# Strain along [001] under uniaxial stress required for a given minimum direct gap of Al2Ga2GeO8 (C2/m)

For Al2Ga2GeO8 (C2/m), the strain along [001] under uniaxial stress is sought at which the minimum direct gap equals 2.911 eV within 0.009 eV. All runs use PBE in VASP. Runs exist for -2.4, -1.2, 0, +1.2 and +2.4 % only.

Starting at 0 % yields 2.833 eV.

This is too low. A single run does not show which way to go, so a second run is made at -1.2 %. It gives 2.877 eV.

On a straight line through the previous two results the target falls at about -2.1 %. Running at -2.4 %, the nearest setting, gives 2.915 eV.

That result meets the target of 2.911 eV within the tolerance, so no further runs are needed.

In the table that follows, each run is given in the order it was carried out.

| strain (%) | minimum direct gap (eV) |
|---|---|
| 0 | 2.833 |
| -1.2 | 2.877 |
| -2.4 | 2.915 |